Sought: the shear strain between [110] and [001] that gives YSc2InN4 (I4/mmm) a band gap of 1.044 eV, within 0.001 eV. All runs were made with r2SCAN in VASP 6.6.1. No settings other than 0, +2.25, +4.5 and +6.75 % were considered in the calculations.

The value obtained in the first run, at +2.25 %, is 1.042 eV.

This is too low, and the direction cannot be told from one run, so a second run is made at +4.5 %, giving 0.980 eV.

The last step moved away from the target. A run at 0 %, on the other side, gives 1.044 eV.

The deviation from the target is within the tolerance. The search was therefore closed.

In the table below, the runs described above are given in chronological order.

| strain (%) | band gap (eV) |
|---|---|
| 2.25 | 1.042 |
| 4.5 | 0.980 |
| 0 | 1.044 |